**Which of the films with (100) faces that contain iridium has the wanted density of states near the Fermi level**

The search covers 8 films with (100) faces that contain iridium, looking for a density of states near the Fermi level of 0.895 states/eV per atom give or take 0.020 states/eV per atom. Each candidate is calculated in turn, with PBEsol in GPAW 26.7.0. Each candidate has a known mean nearest-neighbour distance from earlier calculations. They are as follows.

```json
[
  {"candidate": "TiIrO4(100)", "crystal structure": "Cmmm", "film": "12.8 Å", "mean nearest-neighbour distance (Å)": 1.9147},
  {"candidate": "PtIrSiGe(100)", "crystal structure": "Pmn2_1", "film": "10.8 Å", "mean nearest-neighbour distance (Å)": 2.3970},
  {"candidate": "CeIr2P2(100)", "crystal structure": "P4/nmm", "film": "4.1 Å", "mean nearest-neighbour distance (Å)": 2.4079},
  {"candidate": "IrO2(100)", "crystal structure": "rutile", "film": "11.2 Å", "mean nearest-neighbour distance (Å)": 1.9460},
  {"candidate": "Ti2NiIrSi2(100)", "crystal structure": "Pmn2_1", "film": "3.7 Å", "mean nearest-neighbour distance (Å)": 2.4002},
  {"candidate": "Ir2RuSi6(100)", "crystal structure": "I4/mmm", "film": "7.9 Å", "mean nearest-neighbour distance (Å)": 2.3983},
  {"candidate": "LiIr3(100)", "crystal structure": "Imm2", "film": "6.7 Å", "mean nearest-neighbour distance (Å)": 2.5407},
  {"candidate": "NbIrSi(100)", "crystal structure": "Pnma", "film": "9.6 Å", "mean nearest-neighbour distance (Å)": 2.4688}
]
```

In earlier results for films with (100) faces that contain iridium, the density of states near the Fermi level was mostly higher where the mean nearest-neighbour distance was larger. This rule, limited to films with (100) faces that contain iridium, informs the selection.

1. The search starts with Ir2RuSi6(100), whose density of states near the Fermi level comes out at 0.429 states/eV per atom.
2. That is too low, so next comes a crystal with a larger mean nearest-neighbour distance: NbIrSi(100), at 2.4688 Å. It gives 0.503 states/eV per atom.
3. Below the target, so the search moves to a larger mean nearest-neighbour distance. LiIr3(100), with 2.5407 Å, gives 0.884 states/eV per atom.

This is the crystal in question, and the search ends.